For CoNi2PtSi4 (Pm), we seek the biaxial strain in the (001) plane at which the density comes to 8.102 g/cm³ within 0.020 g/cm³, using PBEsol calculations in CP2K. Calculations are available only at -1.2, 0, +1.2 and +2.4 %, so the answer must be chosen from these settings.

The first run, at +2.4 %, gives 7.791 g/cm³. Because stretching a crystal usually lowers its density, a value that is too low calls for a move to +1.2 %. That setting gives 7.888 g/cm³. The last two points, joined by a straight line, meet the target at roughly -1.4 %. The closest available setting is -1.2 %, with a result of 8.093 g/cm³. With this result inside the tolerance, the search stops.